The search concerns 11 crystals that contain arsenic. The aim is to find one with a band gap of 2.60 eV ± 0.06 eV, calculating the candidates one at a time with PBE0@PBE in GPAW. Relaxation of the structures was done separately, with PBE, before the present calculations.

The candidates and their known mean atomic masses are listed here.

| candidate | mean atomic mass (u) |
|---|---|
| Zr2As3PS12 (Pm) | 45.7 |
| In4AsP3 (Amm2) | 78.4 |
| Y4AsClO4 (P2/m) | 53.0 |
| AlAsO3 (R3m) | 30.0 |
| AlGa2As2P (P3m1) | 57.9 |
| Al2Ga3InAs6 (Cm) | 69.0 |
| Al3As2P (Imm2) | 43.6 |
| AlB2AsP2 (P3m1) | 30.9 |
| InHgAsS3 (Cc) | 81.1 |
| Al7Sb3As3P (P1) | 57.8 |
| Al8As3P5 (Pm) | 37.2 |

Earlier results for crystals that contain arsenic show that those with a higher mean atomic mass mostly have a smaller band gap. This guides the choice. The search starts with Al2Ga3InAs6, which gives 1.49 eV. Since the value is too low, the search moves to a lower mean atomic mass. Y4AsClO4, with 53.0 u, gives 2.50 eV. A straight line through the last two results puts the target at a mean atomic mass of about 51.4 u. Of the remaining candidates, Zr2As3PS12 is nearest, with 45.7 u. It gives 2.59 eV. The result matches the target of 2.60 eV within the tolerance. This crystal is the one looked for.